At which pressure does the volume per atom of CsO (Immm) reach 24.588 Å³, within 0.100 Å³? I answer this with PET-MAD-S 1.6 calculations in UPET. Runs are available at 0, 1, 2 and 4 GPa and at no other settings.

My first run is at 0 GPa. It gives 26.247 Å³.

The value so far is too high. Since pressure lowers the volume per atom, I moved to 2 GPa, which gives 24.557 Å³. This meets the target within the tolerance, which ends the search after two runs.